### The band gap of films that contain magnesium and a search for a target value

There are 11 films that contain magnesium to choose from. The aim is a band gap of 2.73 eV, within 0.09 eV. Candidates are calculated one after the other with PBE in VASP 6.6.1.

For each candidate, earlier calculations provide the mean nearest-neighbour distance. The table collects these values.

| candidate | crystal structure | film | mean nearest-neighbour distance (Å) |
|---|---|---|---|
| MgCd4Se5(11-20) | R3m | 4.4 Å | 2.5795 |
| MgHg2SeS2(11-20) | P3m1 | 4.3 Å | 2.4225 |
| Mg3CdO4(010) | Cm | 6.7 Å | 1.9611 |
| MgAl(10-10) | R-3m | 6.2 Å | 2.8638 |
| LiMg2(10-10) | R32 | 6.3 Å | 3.0357 |
| MgZnO2(001) | – | 9 Å, Zn at the surface | 2.1220 |
| MgCdS2(001) | – | 10 Å, Cd at the surface | 2.6155 |
| MgO(110) | zinc blende | 8.2 Å | 1.9400 |
| Mg4SnPb(110) | – | 10 Å, Sn at the surface | 2.9395 |
| CaLiMg2(110) | P4/mmm | 7.7 Å | 3.0434 |
| Mg3SnPb2Se6(010) | C2/m | 12.4 Å | 2.6966 |

Among films that contain magnesium, a larger mean nearest-neighbour distance mostly goes with a smaller band gap. Earlier results show this. We use it to choose the next candidate.

The search begins with MgZnO2(001), which gives 1.28 eV.

This is below the target. A smaller mean nearest-neighbour distance should help. MgO(110) has a mean nearest-neighbour distance of 1.9400 Å, and its result is 2.73 eV.

This value is close enough to 2.73 eV. The search is complete after two runs.